Using PBE in CP2K 2026.2, I searched for the pressure that gives NbVO5 (Cm) a lattice parameter b of 3.62 Å, within 0.01 Å. The available settings are 0, 4, 8, 12 and 16 GPa, and I have no runs between them.

I start at 0 GPa, which gives 3.73 Å. The last result was too high. Since pressure usually shortens the lattice parameters, the target lies toward 8 GPa, and that run gave 3.67 Å. A straight line through the last two runs reaches the target at about 14.7 GPa. The nearest available setting is 16 GPa, which gives 3.62 Å. The run at 16 GPa gives 3.62 Å and meets the target of 3.62 Å, after three runs in all.